### The change in volume per atom across point defects in crystals that contain barium: locating a target value

For 8 point defects in crystals that contain barium, the change in volume per atom is computed candidate by candidate with optB88-vdW in CP2K 2026.2 until one reaches -1.23 % within 0.09 %.

For each candidate, the distance to the site's neighbours is available from earlier calculations and is given in the table below.

```
candidate  crystal structure                      defect  mean distance to neighbours (Å)
BaAu2SnS4             C222_1  In-doped, cell of 32 atoms                            2.527
BaSnO3      cubic perovskite  Ge-doped, cell of 40 atoms                            2.002
BaTiO3                  P4mm                      25% Sr                            2.830
BaMg2Ge2              I4/mmm  Pb-doped, cell of 25 atoms                            3.031
BaPtGe                 P2_13                       25% K                            3.848
BaSnS2                P2_1/c  Sr-doped, cell of 32 atoms                            3.091
BaAg2Ge2              I4/mmm                      10% Ga                            2.694
Ba2ZrHfO6             P4/mmm  Ni-doped, cell of 40 atoms                            1.999
```

Previous results for point defects in crystals that contain barium establish a tendency for the change in volume per atom to be larger where the distance to the site's neighbours is larger. The search makes use of this. The first calculation, for BaPtGe with 25% K, yields -0.59 %. The next candidate, Sr-doped BaSnS2, has a smaller distance to the site's neighbours of 3.091 Å, chosen because the last result was too high. Its result is -1.20 %. This crystal meets the criterion. The search ends after two runs.